**Selecting from crystals that contain potassium by band gap**

Using VASP 6.6.1 with TPSS, we calculate the band gap of 13 crystals that contain potassium, one at a time, until one reaches 1.6 eV within 0.1 eV. Before the calculations, the structures were relaxed using PBEsol.

The mean atomic mass is already known for each candidate and is listed below.

```
candidate,structure,mean atomic mass (u)
K2BaMgP2O8,P-3m1,30.70
KLiNb2S6,R32,42.42
K2MnCdCu2S4,P-4m2,50.09
K2PtI3Br,Amm2,104.84
K2TaCl6,Fm-3m,52.43
K2VAgTe4,Fddd,93.43
KLiTa2O6,R32,50.39
KNbO3,P4mm,36.00
K3Mo2IO7,P6_3/mmc,42.16
KCdCuS2,I-4m2,55.83
KYCdN2,P-4m2,53.69
KLaTi2O6,P4/mmm,36.97
KHgAs,P6_3mc,104.87
```

In earlier results for crystals that contain potassium, candidates with a higher mean atomic mass were mostly those with a smaller band gap. This informs which one we try next. KHgAs comes first, and its band gap is 0.0 eV. Since the value falls short, we try K2VAgTe4, whose mean atomic mass is lower at 93.43 u. It gives 0.7 eV. The result is below the target. Next is KCdCuS2, with a lower mean atomic mass of 55.83 u, giving 1.1 eV. The value is too low, and K2MnCdCu2S4, having a lower mean atomic mass of 50.09 u, is therefore examined. It gives 0.6 eV. Against expectation, K2MnCdCu2S4 moved the result away from the target. The mean atomic mass is clearly only part of the picture, and we continue. Since the value falls short, we try KNbO3, whose mean atomic mass is lower at 36.00 u. It gives 1.6 eV. KNbO3 meets the target with 1.6 eV, after five runs.